For 10 crystals that contain zinc, the question is which one reaches a longitudinal speed of sound of 4.888 km/s within 0.070 km/s. One candidate after another is calculated with PET-MAD-S 1.6, using UPET.

Known values of the mean atomic mass for all candidates appear in the table below.

\begin{tabular}{lrr}
\hline
candidate & structure & mean atomic mass (u) \\
\hline
Zn4TeSe3 & Cm & 78 \\
ZnO & rock salt & 41 \\
ZnPbS2 & R3m & 84 \\
CdZnS2 & Pmc2\_1 & 60 \\
Zn5Cd2S7 & R3m & 55 \\
ZnGaAgSe3 & Cm & 80 \\
BaHfZn2 & P4/mmm & 112 \\
Mg2ZnCdS4 & I-42m & 44 \\
Y4Zn2CuIr & R-3m & 93 \\
ZnCd3Te2Se2 & Cmm2 & 102 \\
\hline
\end{tabular}

For crystals that contain zinc, earlier results indicate that the longitudinal speed of sound is mostly lower where the mean atomic mass is higher. This trend guides the choice.

Calculation begins with BaHfZn2, which gives 3.370 km/s. Since the result falls short of the target, the next candidate is Zn4TeSe3, with a lower mean atomic mass of 78 u. Its result is 4.150 km/s. A linear estimate puts the target at a mean atomic mass of about 46 u. Of the remaining crystals, Mg2ZnCdS4 is nearest, at 44 u, and it yields 5.333 km/s. A straight line through the last two results places the target at a mean atomic mass of about 57 u. Of the remaining candidates, Zn5Cd2S7 comes closest (55 u), and it gives 4.883 km/s. The result matches the target of 4.888 km/s within the tolerance, so this is the crystal that was looked for.